This section searches 13 crystals that contain copper for one whose elastic constant C33 is 177.95 GPa, within 10.00 GPa. Each candidate is calculated in turn with PET-OMAD-S in UPET 0.3.1. Earlier calculations give the following formation energy for each of the candidates.

| candidate | formation energy (eV/atom) |
|---|---|
| Al4CuPt (R-3m) | -0.510 |
| ZrCu2N2 (P-3m1) | -0.520 |
| CuAuSnBi (P3m1) | -0.057 |
| MgCu3 (R-3m) | 0.121 |
| CuSiAsS (R3m) | -0.299 |
| Cu6AsP (P4/mmm) | 0.020 |
| InCuAu2 (P3m1) | 0.057 |
| CuRuMo2 (P4mm) | 0.218 |
| HfZnCu2Se4 (I-4) | -0.578 |
| LiCuAg2Se2 (P-6m2) | -0.251 |
| Al3Cu3Ir2 (P3m1) | -0.342 |
| CuRu3 (P-6m2) | 0.135 |
| Hf3Cu4As2 (P-62m) | -0.522 |

For crystals that contain copper, earlier results indicate that the formation energy and the elastic constant C33 tend to rise together: a higher formation energy mostly means a higher elastic constant C33. The choice of candidates follows this. The first result is that of CuAuSnBi: 132.53 GPa. This is too low, so a crystal with a higher formation energy is next: InCuAu2, whose formation energy is 0.057 eV/atom. It gives 182.60 GPa. This is the crystal sought, since its result meets the target of 177.95 GPa.